Ge (P6_3/mmc): biaxial strain in the (0001) plane required for a given mean nearest-neighbour distance

This search determined the biaxial strain in the (0001) plane at which the mean nearest-neighbour distance of Ge (P6_3/mmc) equalled 2.4735 Å within 0.0010 Å, using PBEsol in GPAW. At no setting other than 0, +1, +2 and +3 % was a run possible.

At +3 %, the starting point, the result was 2.4778 Å.

It was known that stretching a crystal usually moves its atoms apart. As the value was too high, +2 % was chosen next, and it gave 2.4738 Å.

The result lay within the tolerance around the target of 2.4735 Å, so no further run was made.